At which strain along [001] under uniaxial stress does the density of Sr2TiNbO6 (P4/mmm) reach 5.449 g/cm³, within 0.008 g/cm³? Calculations with PBEsol in VASP 6.6.1 answer this. The choice of setting is limited to -2.4, -1.2, 0, +1.2 and +2.4 %.

The calculation at 0 % comes first. It gives 5.502 g/cm³. So far the value is too high. Since stretching a crystal usually lowers its density, we move to +1.2 %. The result is 5.463 g/cm³. This moved toward the target, but not far enough. The next run is at +2.4 %. It gives 5.425 g/cm³. No available setting hits 5.449 g/cm³. It lies between the results for +1.2 % and +2.4 %, and both are outside the tolerance. The best is +1.2 %, with 5.463 g/cm³. A straight line between the two results gives about +1.6 %.